Calculations with r2SCAN+D3(BJ) in the unnamed code are used to determine the biaxial strain in the (0001) plane at which the band gap of MoS2 (P6_3/mmc) comes to 0.88 eV, within a tolerance of 0.02 eV. The calculations, however, can only be carried out at -1.6, -0.8, 0, +0.8 and +1.6 %, and at no other settings.

We begin at 0 %, where the calculation yields 1.00 eV.

This is too high, and a single run does not tell us which way to move, so a second run is made at -0.8 %. It gives 1.03 eV.

The last step went the wrong way, so the next run is at +1.6 %, on the other side. It gives 0.73 eV.

The results at 0 % and +1.6 % fall on either side of the target. A run at +0.8 %, in between, yields 0.89 eV.

With this result inside the tolerance, the search stops, having taken four runs in total.

The following table brings together all of these runs and keeps them in the order in which they were made.

| strain (%) | band gap (eV) |
|---|---|
| 0 | 1.00 |
| -0.8 | 1.03 |
| 1.6 | 0.73 |
| 0.8 | 0.89 |